**Finding the pressure that gives AlIr (CsCl type) a chosen maximum zone-centre phonon frequency without LO shift**

Using PBEsol in Quantum ESPRESSO, we look for the pressure at which AlIr (CsCl type) has a maximum zone-centre phonon frequency without LO shift of 298.48 cm⁻¹, give or take 1.00 cm⁻¹. Runs are limited to 0, 2.5, 5 and 10 GPa, and no other setting can be chosen.

We start at 10 GPa and obtain 317.81 cm⁻¹. The first run used the setting at one end of the available range, and its result was too high. That leaves only the settings on one side, so the workflow moves on to 2.5 GPa, which gives 299.01 cm⁻¹. The result is within the tolerance, which ends the search.